For SrHfSnPbO6 (Pmmm), the maximum zone-centre phonon frequency without LO shift depends on pressure. Which value gives 843.9 cm⁻¹, within 4.0 cm⁻¹? PBE calculations in the unnamed plane-wave code decide. Each run must use one of the listed settings. These are 0, 3, 6, 9 and 12 GPa.

We start at 0 GPa. The result is 776.6 cm⁻¹. The first run used the setting at one end of the range. Its result was too low. Only settings on one side remain, so 3 GPa comes next. It gives 800.5 cm⁻¹.

The linear estimate from the last two runs is 8.4 GPa. Nearest to that is 9 GPa, which gives 844.0 cm⁻¹. This is within the tolerance. The search ends.